At what biaxial strain in the (001) plane does the maximum zone-centre phonon frequency without LO shift of GeSnO4 (Cmmm) reach 722.82 cm⁻¹, to within 3.00 cm⁻¹? We answer this with calculations using PBE+D3(BJ) in VASP. Calculations are possible at 0, +1, +2 and +3 %, but not at any setting in between.

At 0 %, the first calculation gives 776.81 cm⁻¹. At the extreme setting the value is too high. With no setting further out to try, the search has to continue on the opposite side, and +1 % is the next candidate. Its result is 758.43 cm⁻¹. A linear estimate from the last two runs puts the target at about +2.9 %. The nearest setting we can use is +3 %, giving 723.64 cm⁻¹. The target of 722.82 cm⁻¹ is met within the tolerance, and the search ends here.